Which of the crystals that contain platinum has the elastic constant C44 we want

I looked for a crystal with an elastic constant C44 of 137.76 GPa, within 4.00 GPa, among 10 crystals that contain platinum, working through them one at a time with LDA in VASP.

The following table gives the volume per atom of all the candidates, as found in earlier calculations.

```
candidate     structure  volume per atom (Å³)
ZrPtGe     half-Heusler                18.930
NiPt3        Cu3Au type                13.758
Ba2Pt3O8           R-3m                15.187
FeCoNiPt           P4mm                11.636
Au2PdPt           P-6m2                15.596
YPt2        cubic Laves                17.937
ScPtSb     half-Heusler                20.568
TiPtGe     half-Heusler                16.963
PtSn2          fluorite                22.056
AuPt               R-3m                15.692
```

In earlier results for crystals that contain platinum, the ones with a larger volume per atom mostly have a lower elastic constant C44, so I picked candidates with that in mind.

My first choice was AuPt, and its elastic constant C44 turned out to be 34.87 GPa. The value fell short, so I went on to FeCoNiPt, whose volume per atom of 11.636 Å³ is smaller. It came out at 154.91 GPa. Being too high, the result pointed to a crystal with a larger volume per atom. That was NiPt3, at 13.758 Å³, with a result of 125.36 GPa. We have now finished three runs without finding a suitable crystal. Taken together, the search rule and the results suggest a volume per atom somewhere between 11.636 Å³ and 13.758 Å³, with 137.76 GPa as the value we were after, but there is no candidate left to try in that range. For reference, the closest value came from NiPt3, which gave 125.36 GPa.